# Search among crystals that contain germanium for a prescribed elastic constant C12

From a set of 12 crystals that contain germanium, a crystal with an elastic constant C12 of 50 GPa, within 6 GPa, is to be found by successive MACE-MPA-0 calculations with MACE.

Earlier calculations provide the volume per atom of every candidate, and these values are collected below.

| candidate | volume per atom (Å³) |
|---|---|
| HfNbGe2O8 (I-4) | 10.4 |
| La2MgGeO6 (P4/mmm) | 11.9 |
| Pt4SiGe (P-6m2) | 15.3 |
| Si3Ge2Sn (P3m1) | 23.5 |
| Sc2Al4FeGe2 (I4/mmm) | 17.2 |
| Si7GeSnC7 (P3m1) | 12.2 |
| Ga2GeSe (I-42d) | 24.7 |
| NbSi4Ge4C (R3m) | 19.3 |
| GeSn (wurtzite) | 28.6 |
| Fe3Co6Si2Ge (P-3m1) | 11.3 |
| Pd5Ge2 (R-3m) | 15.8 |
| LiLaCu4Ge4 (P4mm) | 17.8 |

Among crystals that contain germanium, a lower elastic constant C12 has mostly been found together with a larger volume per atom in earlier work. The selection is guided accordingly. For NbSi4Ge4C, chosen as the starting candidate, the elastic constant C12 is found to be 57 GPa. The value exceeds the target, so a candidate with a larger volume per atom is chosen. For Si3Ge2Sn (23.5 Å³), 49 GPa is obtained. The target of 50 GPa is thus met by this crystal, and no further candidates were examined.